## Search for the strain along [11-20] under uniaxial stress at which In2Te3 (R-3m) reaches a target volume per atom

The strain along [11-20] under uniaxial stress at which the volume per atom of In2Te3 (R-3m) equals 32.61 Å³ within 0.02 Å³ is sought. Calculations are carried out with rVV10 in the unnamed code. Runs are restricted to the settings 0, +1.5, +3 and +4.5 %.

At 0 %, a value of 32.21 Å³ is obtained in the first run. The next setting is +1.5 %, since the value so far is too low and stretching a crystal usually gives it more volume. The run with +1.5 % returns 32.36 Å³. A straight line through the last two runs reaches the target at about +4.0 %. The nearest available setting, +4.5 %, is used next and gives 32.62 Å³. With this result inside the tolerance, the search is complete after three runs.